The task is to find the pressure that brings the change in volume per atom of ZrTiPb2O6 (P4/mmm) to -4.0 %, within 0.3 %. Calculations with PBE in VASP 6.6.1 answer it. At present the workflow accepts just the settings 3, 6, 9 and 12 GPa.

The first run, at 6 GPa, gives -3.4 %. This is too high, and one run does not show which way to go, so we make a second run at 3 GPa. It gives -1.8 %. The direction is wrong, so the next run is at 9 GPa, on the opposite side. It yields -4.9 %. Neither 6 GPa nor 9 GPa reaches the tolerance, although -4.0 % lies between their results. The search therefore stops with 6 GPa as the nearest setting, giving -3.4 %, and estimates by a straight line that the target falls at about 7.2 GPa.

The next table summarizes all runs described above, in the order in which we carried them out.

```
pressure (GPa)	change in volume (%)
6	-3.4
3	-1.8
9	-4.9
```